Which of 9 crystals of space group I-42m has a mean nearest-neighbour distance of 2.51 Å, within 0.02 Å? The mean nearest-neighbour distance was calculated for one candidate at a time with r2SCAN+rVV10 in VASP 6.6.1. For every candidate, the mean atomic mass is known beforehand and given below.

\begin{tabular}{lr}
\hline
candidate & mean atomic mass (u) \\
\hline
Zr3TiO8 & 37.5 \\
Mg4TeSe2S & 51.9 \\
Si7Pb & 50.5 \\
AgIO4 & 49.8 \\
Si7Sn & 39.4 \\
Zr2HfTiO8 & 44.7 \\
CaLi2GeO4 & 23.8 \\
ScAl2BiO6 & 40.4 \\
Ga4Bi2SbP & 106.2 \\
\hline
\end{tabular}

For crystals of space group I-42m, earlier results indicate that the mean nearest-neighbour distance is mostly larger where the mean atomic mass is higher. The choice of candidates follows this tendency.

The first candidate is AgIO4, whose mean nearest-neighbour distance comes out as 1.89 Å. The value lies below the target. Ga4Bi2SbP, whose mean atomic mass is higher at 106.2 u, is therefore calculated next and gives 2.51 Å. The result falls within the tolerance, so this crystal is the one that was looked for, and the search ends after two runs.